Screening crystals that contain germanium for a target shear modulus

Among 11 crystals that contain germanium, we look for a shear modulus of 41.6 GPa, allowing 4.0 GPa. Candidates are calculated one after another with SevenNet-l3i5 in SevenNet 0.13.0.

We start from the formation energy of the candidates, as found in earlier calculations.

```
candidate    structure  formation energy (eV/atom)
PdIrGe          P4/nmm                      -0.270
Mg3Si2GeP6          C2                      -0.343
CoIrSi2Ge2        R-3m                      -0.304
Mg2HfGeO6           R3                      -2.621
ZrHfTiGeO8          P2                      -2.833
PtRu3SiGe3          Pm                      -0.399
Si2Ge3Sn3           Cm                       0.072
SiGeSn2O8         Immm                      -1.782
Fe3Rh3SiGe2        P-6                      -0.352
ZrSiGe2O8         Pmmm                      -2.116
HfTa2Ge6          C222                      -0.314
```

Earlier results for crystals that contain germanium show that those with a higher formation energy mostly have a lower shear modulus, which guides our choice among them. We start with Si2Ge3Sn3, which gives 23.1 GPa. The result is below the target. Next is PtRu3SiGe3, with a lower formation energy of -0.399 eV/atom, giving 51.2 GPa. A linear estimate from the last two points suggests a formation energy near -0.238 eV/atom. Of those left, PdIrGe, at -0.270 eV/atom, comes closest and yields 18.0 GPa. The value is too low, and Fe3Rh3SiGe2, having a lower formation energy of -0.352 eV/atom, is therefore examined. It gives 41.0 GPa. This is the crystal we were after, which completes the search.